**Screening formation energies of crystals of space group C2/c**

Goal: find, among 10 crystals of space group C2/c, a crystal whose formation energy is -0.6353 eV/atom within 0.0900 eV/atom. Calculations use PBEsol in GPAW, one candidate at a time.

Previous calculations give these mean nearest-neighbour distances for the candidates.

| candidate | mean nearest-neighbour distance (Å) |
|---|---|
| NiP2 | 2.1809 |
| CaCoSi2O6 | 1.7428 |
| LuTaO4 | 1.9595 |
| FeTeO4F | 1.8706 |
| CuAu2 | 2.7145 |
| Li7NbAs4 | 2.5503 |
| Rb3Bi2 | 3.4262 |
| KFeTe2 | 2.7478 |
| Sc2AlN3 | 2.1262 |
| MgZnSi2O6 | 1.7086 |

Previous data on crystals of space group C2/c link a larger mean nearest-neighbour distance to a higher formation energy in most cases, and that steers which candidate comes next.

1. MgZnSi2O6 is calculated first and gives -2.5015 eV/atom.
2. With the value too low, Li7NbAs4 comes next for its larger mean nearest-neighbour distance of 2.5503 Å, and it gives -0.6606 eV/atom.

This is the crystal we were looking for, so the search stops here.